Here the aim is to adjust the share of Ge replaced by Si until the bulk modulus of NiPd2PtGe4 (Pm) comes within 1.0 GPa of 152.2 GPa. Each run is a calculation with PET-OMat-S in UPET 0.3.1. Only the settings 0, 25, 50, 75 and 100 % are available for the calculations.

We begin at 50 % and obtain 139.6 GPa. The value is below the target, but one run alone does not show which way to move. A second run at 100 % yields 152.7 GPa. This lies within the tolerance, and we stop the search at this point. If we interpolate between the results, we find that exactly 152.2 GPa would be obtained at approximately 98.1 %.